## Biaxial strain in the (001) plane required for a target mean nearest-neighbour distance in GeC7 (P-43m)

Sought: the biaxial strain in the (001) plane that gives GeC7 (P-43m) a mean nearest-neighbour distance of 1.6463 Å ± 0.0008 Å. Method: PBEsol. Program: the unnamed code. Calculations are available only at -1, -0.5, 0, +0.5 and +1 %.

An initial calculation at 0 % gives 1.6435 Å. It is known that stretching a crystal usually moves its atoms apart. As the value so far is too low, the search continued with +0.5 %. The result was 1.6467 Å. This meets the target within the tolerance. No further runs were made. The setting for exactly 1.6463 Å, interpolated from the runs, is about +0.438 %.